Calculations with PBE in VASP were used to establish the strain along [100] under uniaxial stress at which In2Sn5 (C2/m) attained a mean nearest-neighbour distance of 3.246 Å, with a tolerance of 0.001 Å. The grid of settings comprised -1, 0, +1 and +2 % only.

The search began at 0 %, where the value was 3.240 Å.

The result was too low. It is known that stretching a crystal usually moves its atoms apart. The search therefore moved to +1 %, and this run gave 3.246 Å. The result met the target of 3.246 Å within the tolerance, so no further runs were made.